## Screening crystals that contain ruthenium for a target density of states near the Fermi level

Which of 12 crystals that contain ruthenium has a density of states near the Fermi level of 0.47 states/eV per atom within 0.03 states/eV per atom? The density of states near the Fermi level is calculated with HISS in the unnamed plane-wave code, one candidate at a time. The calculations use structures previously relaxed with r2SCAN.

The table gives the known mean atomic mass of each candidate.

| candidate | mean atomic mass (u) |
|---|---|
| IrRu (WC type) | 147 |
| Ta2VRu2N5 (P-6m2) | 69 |
| PtRu (WC type) | 148 |
| Sc3AuRu2 (P4/mmm) | 89 |
| Al3Ru4Mo (I4/mmm) | 73 |
| AlGaRu2 (Heusler) | 75 |
| PtRu2 (P-62m) | 132 |
| IrRuWMo (Pmmm) | 143 |
| BaRu2As2 (I4/mmm) | 98 |
| RhRu (WC type) | 102 |
| CoRu2 (P-62m) | 87 |
| ScRuGe (P-62m) | 73 |

Since earlier results for crystals that contain ruthenium show that a higher mean atomic mass mostly goes with a higher density of states near the Fermi level, the choice follows this trend.

The first candidate, IrRu, gives 0.63 states/eV per atom. Being too high, the result calls for a lower mean atomic mass. PtRu2, with 132 u, gives 0.94 states/eV per atom. Against the rule of thumb, PtRu2 moved the result away from the target. The mean atomic mass is evidently not the only factor, and the search goes on. Since the result is too high, we turn to a lower mean atomic mass and take AlGaRu2 (75 u). It gives 0.57 states/eV per atom. This is too high, so a crystal with a lower mean atomic mass follows: Ta2VRu2N5 (69 u), which gives 0.48 states/eV per atom. This result is within tolerance of the target, so this is the crystal sought.